Using GPAW 26.7.0 with SCAN, we looked for the pressure at which LaScO3 (P3m1) attains a band gap of 4.038 eV, accepting results within 0.004 eV. Runs are available at 0, 1.5, 3 and 4.5 GPa and at no other settings.

The first run, at 0 GPa, gives 3.974 eV. Because the first run was already at a limit of the range and came out too low, the remaining choices all fall on one side. 1.5 GPa was next in line and produced 4.000 eV. From a straight line through the last pair of results, the target should be reached near 3.7 GPa. The nearest setting available to us is 3 GPa, and it yields 4.038 eV. That result lies within the tolerance, and no further runs were needed. The search took three runs in total.

The runs are gathered below, in the same order in which they were performed.

| pressure (GPa) | band gap (eV) |
|---|---|
| 0 | 3.974 |
| 1.5 | 4.000 |
| 3 | 4.038 |